Goal: a volume per atom of 17.902 Å³ for W3MoSe6S2 (P3m1), within 0.020 Å³, by varying the strain along [1-100] under uniaxial stress. All runs use PET-OMAD-S+D3(BJ) in UPET. Calculations can be run at -3, -2, -1 and 0 % and at no other settings.

At 0 %, the first calculation gives 18.173 Å³.

With the value too high, the search moves toward −1 % because stretching a crystal usually gives it more volume. That run gives 18.066 Å³.

From a straight line through the last two results, the target lies near −2.5 %. At −3 %, the closest available setting, the result is 17.853 Å³.

Since the results at −3 % and −1 % bracket the target, −2 % is tried next and gives 17.961 Å³.

The target 17.902 Å³ lies between the results for the neighbouring settings −3 % and −2 %, but neither is within the tolerance. The closest is −3 %, with 17.853 Å³. A straight line between the two results reaches the target at about −2.5 %.

All runs from the steps above are collected here in the order of execution.

| strain (%) | volume per atom (Å³) |
|---|---|
| 0 | 18.173 |
| −1 | 18.066 |
| −3 | 17.853 |
| −2 | 17.961 |